My aim was to find the biaxial strain in the (0001) plane for which the minimum direct gap of GaAlP2 (P3m1) comes to 2.13 eV with an accuracy of 0.03 eV. I did this with G0W0@PBE in VASP 6.6.1. The atomic positions and cell shapes come from a relaxation that I had done before with PBEsol. Only -2, -1, 0, +1 and +2 % could be used as settings in my runs.

The first calculation was at 0 %, and the result was 2.51 eV. The first result was too high. To see which direction would bring it down, I also calculated at -2 % and got 2.81 eV. A linear estimate from the last two runs put the target at about +2.5 %. I could not use that value exactly, so I ran +2 % instead and obtained 2.13 eV. Since this lies within the tolerance, I took it as the final result and stopped.